Calculations with PET-OMAD-S, performed in UPET, are used to find the biaxial strain in the (001) plane at which TiPtSi (Pnma) has a volume per atom of 14.401 Å³, allowing a deviation of 0.020 Å³. Calculations are available only at the settings -0.8, 0, +0.8 and +1.6 %.

The search begins at 0 %, where the result is 14.537 Å³. The value so far is too high. Since stretching a crystal usually gives it more volume, the next run used -0.8 %, which gave 14.395 Å³. This is close enough to the target of 14.401 Å³, and the search stops. Between the runs, an interpolated estimate gives about -0.766 % as the setting for exactly 14.401 Å³.